The question here is at which strain along [0001] under uniaxial stress the transverse strain of Al2Ga3As4P (R3m) reaches −0.496 %, within 0.050 %. We answer it with MACE-MPA-0+D3(BJ) calculations in MACE. The settings we can run are -2, -1, +1 and +2 %, and those are the only ones available to us.

A first run at −2 % gives 0.498 %. The result is too high. It helps to recall that a crystal that is stretched in one direction usually shrinks across it. Following that, we try +1 %, which gives −0.241 %. The linear estimate from the last two runs is about +2.0 %. We take +2 %, the nearest setting we have, which gives −0.473 %. That is within the tolerance of the target, so the search ends here.